### Searching crystals that contain tin for a chosen Debye temperature

Among 11 crystals that contain tin, we look for one with a Debye temperature of 601 K, to within 10 K. Each candidate is calculated in turn with LDA, using CP2K.

Before choosing, we list the volume per atom of each candidate, which earlier calculations have already provided.

```
candidate             volume per atom (Å³)
SiSnC2 (P3m1)                        12.61
GeSn2C (P-4m2)                       20.65
GeSnTe2 (P4/mmm)                     28.06
Ag2HgSnSe4 (I-42m)                   26.62
ZnSnSb2 (I-42d)                      30.07
Cd2Sn2TeSe3 (P4/mmm)                 24.87
SnS2 (Fd-3m)                         22.32
ZnNiSn2 (P-3m1)                      18.10
Si4GeSnC2 (I-4)                      15.33
Ge2SnTe2Se (P3m1)                    25.91
SnPb2TeS2 (C2/m)                     26.49
```

Earlier results for crystals that contain tin show that those with a larger volume per atom mostly have a lower Debye temperature, and this guides the choice.

Our first choice is SnS2. The result is 304 K.

The value falls short, so we go to SiSnC2, whose volume per atom of 12.61 Å³ is smaller. We obtain 692 K.

A straight line through the last two results puts the target at a volume per atom of about 14.89 Å³. Of the remaining candidates, Si4GeSnC2 comes nearest (15.33 Å³), and it gives 601 K.

So this is the crystal in question, and no further candidates need to be checked.